Biaxial strain in the (0001) plane as a handle on the volume per atom of Co4SiGe3 (R3)

Here's a search for the biaxial strain in the (0001) plane at which Co4SiGe3 (R3) has a volume per atom of 12.10 Å³ (tolerance 0.02 Å³). All runs are PBEsol, done in VASP. Keep in mind that runs are only possible at 0, +1, +2 and +3 %, so the answer has to be one of those settings.

First run: +2 %, giving 11.94 Å³. As the value is too low and stretching a crystal usually gives it more volume, the search shifts to +3 %. That run gave 12.10 Å³. Good enough, as it's inside the tolerance, and the search ends there.